## Films with (100) faces: selection by electron affinity

Sought: a crystal, out of 10 films with (100) faces, whose electron affinity is within 0.050 eV of 4.616 eV. Method: LDA. Program: PySCF. One candidate per run. Structures: relaxed with r2SCAN prior to the calculations reported here.

Table: band gap of the candidates, from earlier calculations.

\begin{tabular}{lrrr}
\hline
candidate & crystal structure & film & band gap (eV) \\
\hline
SnPb2Se3(100) & I4/mmm & 4.3 Å & 1.24 \\
Pb2SeS(100) & P4/nmm & 4.2 Å & 1.45 \\
Pb7SeS6(100) & C2/m & 8.6 Å & 0.55 \\
Ag3PSe4(100) & Pmn2\_1 & 15.7 Å & 0.70 \\
Ag2S(100) & P4\_32\_12 & 8.9 Å & 0.84 \\
Si3Sn(100) & Pmn2\_1 & 4.0 Å, H-capped & 2.03 \\
B3Sb2As(100) & Imm2 & 3.6 Å & 0.96 \\
Pb5SeS4(100) & C2/m & 18.5 Å & 0.54 \\
Al5As3P2(100) & I-4m2 & 5.9 Å & 0.32 \\
ZrBN2Cl(100) & I-4m2 & 7.8 Å & 2.24 \\
\hline
\end{tabular}

Earlier results for films with (100) faces show that those with a larger band gap mostly have a smaller electron affinity. This guides the choice of candidates.

1. The search begins with Al5As3P2(100), for which the calculated electron affinity is 5.168 eV.
2. The result is too high. Ag2S(100), with a larger band gap of 0.84 eV, follows and gives 4.862 eV.
3. From the last two results, a linear estimate places the target at a band gap of about 1.26 eV. The candidate nearest to this is SnPb2Se3(100), with a band gap of 1.24 eV. It gives 3.779 eV.
4. Linear estimate from the last two points: target at a band gap of about 0.93 eV. Closest remaining candidate: B3Sb2As(100), at 0.96 eV. Result: 4.269 eV.

The closest result was that of Ag2S(100), 4.862 eV. By the computed values and the search rule, the wanted band gap lies between 0.84 eV and 0.96 eV. The list of untried candidates contains none in this range, and the search ends here without a match.